## Finding the biaxial strain in the (0001) plane that gives Si3Ge5 (P3m1) a chosen density

The goal is to find the biaxial strain in the (0001) plane that gives Si3Ge5 (P3m1) a density of 4.224 g/cm³, within 0.010 g/cm³. Calculations with PET-OMat-S in UPET are used for this. Runs are possible only at the following settings: -1.2, 0, +1.2 and +2.4 %.

The search begins at 0 %. Here the result is 4.141 g/cm³.

So far the result is too low. Since stretching a crystal usually lowers its density, the next setting should be -1.2 %. The run with -1.2 % gives 4.226 g/cm³.

This result is within the tolerance of the target. The search ends here.

Interpolation between the runs suggests that 4.224 g/cm³ is reached exactly at about -1.17 %.